# Setting the band gap of AlInO3 (R32) by adjusting the strain along [1-100] under uniaxial stress

The question here is at which strain along [1-100] under uniaxial stress the band gap of AlInO3 (R32) reaches 3.97 eV, to within 0.01 eV. We answer it with HSE06@PBE calculations in GPAW. Structures were not relaxed in these runs but taken from a prior relaxation with PBEsol. Only the settings -1.5, 0, +1.5 and +3 % are available for runs.

We start at -1.5 %, which gives 4.21 eV. The first run used the setting at one end of the range, and its value came out too high. That leaves only the settings on one side, so 0 % is tried next. It gives 4.17 eV.

The direction was right but the step too short. A run further on, at +1.5 %, gives 4.07 eV. On a straight line through the two most recent points, the target would be met at about +3.0 %. The closest available setting, +3 %, gives 3.97 eV. That is within the tolerance, and the search is complete.